Matching a wanted Debye temperature within crystals that contain indium

MACE-MPA-0 calculations in MACE 0.3.16, one candidate at a time, seek a Debye temperature of 188.89 K (within 20.00 K) among 15 crystals that contain indium. The table gives the mean atomic mass, already known, for every candidate.

| candidate | structure | mean atomic mass (u) |
|---|---|---|
| Zn2Al3InO8 | Cm | 32.5 |
| CsInS2 | I4/mcm | 78.0 |
| In5As4P | Imm2 | 90.5 |
| In12BiSb4AsP6 | Cm | 97.3 |
| Ba2LaInCu2O7 | Pmm2 | 59.0 |
| GaIn2Bi2P | I-4m2 | 124.7 |
| In8NiAu | C222 | 117.4 |
| In2CS | P3m1 | 68.4 |
| Sc2TiInO6 | R3 | 34.9 |
| Al3GaIn2N6 | P1 | 38.7 |
| ScInFeS4 | Imma | 49.1 |
| GaIn2As2P | P3m1 | 80.0 |
| Y2Sc2AlInN6 | P2/m | 41.1 |
| YScAlInN4 | Cm | 41.5 |
| Sc3InO | Pm-3m | 53.1 |

The choice is guided by earlier results for crystals that contain indium: where the mean atomic mass is higher, the Debye temperature is mostly lower.

First candidate: GaIn2As2P, giving 249.34 K. This is too high, so a crystal with a higher mean atomic mass comes next: In12BiSb4AsP6, with 97.3 u. It gives 194.60 K. The result is within the tolerance, and this crystal is the one sought.